We sought the pressure at which the mean nearest-neighbour distance of LiVSe2 (R-3m) reaches 2.542 Å, within 0.003 Å, using PBEsol calculations in GPAW 26.7.0. No setting other than 0, 2, 4 and 6 GPa is accessible to the calculations.

At 0 GPa, the first calculation gave 2.585 Å. So far the result is too high. It is known that pressure usually brings the atoms closer together. The search therefore moves to 2 GPa. There the value is 2.563 Å. A straight line through the last two runs reaches the target at about 3.9 GPa. The nearest available setting is 4 GPa, which gave 2.544 Å. This lies within the tolerance of the target value. No further runs are needed.